Finding the biaxial strain in the (0001) plane that gives MoSeS (P-6m2) a target volume per atom

At which biaxial strain in the (0001) plane does MoSeS (P-6m2) attain a volume per atom of 19.744 Å³, within 0.050 Å³? vdW-DF-C09 calculations in SIESTA 5.4.2 address this. The accessible settings are limited to 0, +1, +2 and +3 %.

At 0 %, the initial calculation yields 18.791 Å³. The value so far is too low. Since stretching a crystal usually gives it more volume, the next run uses +1 % and gives 19.094 Å³. Following a straight line through the latest pair of runs points to roughly +3.1 %. The calculation at +3 % returns 19.712 Å³. Agreement with the target of 19.744 Å³ is within the tolerance, which concludes the search after three runs.